At which biaxial strain in the (0001) plane does the in-plane stress of TiO (P-62m) come to −5.2 GPa, within 0.7 GPa? This is answered with calculations using r2SCAN in the unnamed plane-wave code. The choice is limited to -1.5, -0.75, +0.75 and +1.5 %, because runs were possible only at these settings.

The first run, at +0.75 %, gives 3.4 GPa. Up to this point the value was too high. It is known that more stretching needs more tensile stress, so the search moved to −1.5 % and obtained −7.3 GPa.

The last two runs give a linear estimate of about −1.06 %. The nearest setting to this is −0.75 %, where the result is −3.6 GPa. The search ended without a match. Between the adjacent settings −1.5 % and −0.75 % the result passes −5.2 GPa, but neither setting is within the tolerance. The best is −0.75 %, with −3.6 GPa, and a straight line between the two points reaches the target at about −1.07 %.